Control of the effective hole mass of ZrHfO4 (Pc) through the strain along [010] under uniaxial stress

At which strain along [010] under uniaxial stress does the effective hole mass of ZrHfO4 (Pc) come to 2.038 mₑ, within 0.010 mₑ? We answered this with PBEsol calculations in Quantum ESPRESSO. Only 0, +0.8, +1.6 and +2.4 % are available as settings for the runs.

We started at 0 %. This gives 1.925 mₑ. The first run, at one end of the range of settings, gave a value below the target. All remaining settings lay on one side of it. We therefore ran +0.8 % next, which gave 1.974 mₑ. A straight line through the last two runs reaches the target at about +1.84 %. The nearest available setting is +1.6 %, which gives 2.042 mₑ. This is within the tolerance, and the search ends.